The aim here is a mean nearest-neighbour distance of 2.9008 Å for NaAuBr2 (R-3m), to within 0.0020 Å, by adjusting the pressure. Each trial is a calculation with r2SCAN in GPAW. Only the following settings can be computed: 0, 0.5, 1 and 2 GPa.

We begin at 0 GPa, which gives 2.9248 Å. With the current result too high, physics offers a clear hint: pressure usually brings the atoms closer together. Following that hint, the search moves to 0.5 GPa, which gives 2.9129 Å.

Following a straight line through the latest two runs leads to roughly 1.01 GPa. At 1 GPa, the closest setting, the value is 2.9017 Å. This is close enough to the target of 2.9008 Å, so the search stops after three runs.